### Solution: choosing among crystals that contain nitrogen by band gap

Here the candidates are 8 crystals that contain nitrogen, and the target is a band gap of 1.1 eV within 0.1 eV. We compute it with revPBE in Quantum ESPRESSO for one crystal at a time. Each crystal structure was first relaxed with PBEsol, and the calculations started from these geometries. The mean atomic mass is already known for every candidate and is listed below.

| candidate | mean atomic mass (u) |
|---|---|
| ZrHfNbN3 (I4mm) | 67 |
| Y5GaN6 (P-6m2) | 50 |
| Ga3P2N (Imm2) | 48 |
| Sc2InN3 (I4/mmm) | 41 |
| WN (P6_3/mmc) | 99 |
| Sc5GaN6 (P-6m2) | 32 |
| Si3Ge3N8 (R-3m) | 30 |
| B3P2N (Imm2) | 18 |

Previous results for crystals that contain nitrogen indicate that the band gap is mostly smaller when the mean atomic mass is higher. That helps us choose among the candidates.

Our first candidate, WN, gives 0.0 eV. With the value too low, the next choice is Y5GaN6, which has a lower mean atomic mass of 50 u and gives 1.1 eV. This is the crystal that meets the target of 1.1 eV, so the search is complete.